## Finding the thickness of a film with (110) faces that gives Co2Cu (I4/mmm) a chosen net spin moment per atom

The task here is to find the thickness of a film with (110) faces at which the net spin moment per atom of Co2Cu (I4/mmm) comes to 1.163 μB, within 0.004 μB. We answer it by calculation with PBE in Quantum ESPRESSO 7.5. We are restricted to the settings 3.6, 5.4, 7.2 and 9 Å, since these are the only ones for which calculations can be run.

At 5.4 Å, the starting point, the result is 1.229 μB. Since the value is too high and a single run gives no direction, a further run follows at 9 Å. It gives 1.161 μB. With this result inside the tolerance, the search is complete. It took two runs.